The aim is to find, among 11 crystals that contain nitrogen, a crystal whose Grüneisen parameter is 1.56 within 0.06. Each candidate is calculated in turn with PBEsol in VASP. From earlier calculations, the bulk modulus of every candidate is already known.

| candidate | bulk modulus (GPa) |
|---|---|
| TaW2N3 (R32) | 391 |
| Sc2InN3 (I4/mmm) | 200 |
| TiSiN2 (R-3m) | 288 |
| ScInN2 (I-42d) | 141 |
| AlIn2N3 (P3m1) | 152 |
| ScGa3N4 (Cm) | 172 |
| Ti2VCN2 (I4/mmm) | 302 |
| InAlN2 (R3m) | 162 |
| Y2ScGaN4 (R-3m) | 187 |
| TaVN2 (P-6m2) | 351 |
| NaCNO (R3m) | 27 |

Among crystals that contain nitrogen, a higher bulk modulus mostly goes with a larger Grüneisen parameter, according to earlier results. The choice of candidate follows this. First up is NaCNO, with a result of 1.31. That is too low, so a crystal with a higher bulk modulus comes next: AlIn2N3, with 152 GPa. It gives 0.75. AlIn2N3 goes the wrong way, which shows that bulk modulus is not all that matters. The search continues from here. Since the value is too low, Ti2VCN2 follows, with its higher bulk modulus of 302 GPa. The result is 1.89. By a straight line through the last two results, the target lies at a bulk modulus of roughly 259 GPa. Next is TiSiN2 (288 GPa), with a result of 1.61. Its result matches the target of 1.56 within the tolerance, and the search stops after four runs.